We look for a crystal among 16 crystals that contain titanium whose c-axis Drude plasma energy is 5.618 eV, to within 0.200 eV. Each candidate is calculated in turn with PBEsol, using the unnamed code.

For each candidate, the volume per atom is already known from previous calculations. The values are:

| candidate | volume per atom (Å³) |
|---|---|
| HfTiC (R3m) | 14.4 |
| Ti2MoCN2 (P3m1) | 9.6 |
| TiNb2CN2 (P-6m2) | 10.5 |
| TiTa2Ru3 (P-3m1) | 15.1 |
| TiSb2 (I4/mcm) | 21.0 |
| TiWSi (P3m1) | 15.6 |
| Ti2CuRh (P4mm) | 14.2 |
| NaTiS2 (R-3m) | 17.5 |
| Ti2AlRu (P4/mmm) | 14.9 |
| TiNbMoC2 (R3m) | 11.9 |
| TiTaNb2 (P4mm) | 17.2 |
| TiVGe (P4/nmm) | 14.6 |
| HfTi2CN2 (I4/mmm) | 10.3 |
| TiTaC2 (R-3m) | 10.4 |
| ZrTi2N3 (I4/mmm) | 10.3 |
| TiTaVC3 (I4mm) | 9.9 |

In earlier results for crystals that contain titanium, crystals with a larger volume per atom were mostly found to have a lower c-axis Drude plasma energy. This is taken into account when selecting the next candidate. The first candidate is Ti2CuRh, and its c-axis Drude plasma energy comes out as 3.457 eV. That is below the target, so we choose TiTaVC3, whose volume per atom of 9.9 Å³ is smaller. It gives 5.695 eV. The search is complete after two runs, with this crystal as the result.